For FeTeAs (P2_1/c), we look for the pressure that gives a band gap of 0.66 eV (within 0.01 eV). Calculations with PBEsol in the unnamed code will tell us. We can only run the calculation at a fixed set of settings. These are 0, 0.9, 2.1, 4.5, 9 and 15 GPa.

Our starting point is 0 GPa. There the value is 0.63 eV. The first run sat at the edge of the available settings. Its result was too low, so every remaining candidate lies on one side. We try 2.1 GPa and get 0.66 eV. This is within the tolerance, and the search ends. In total we made two runs.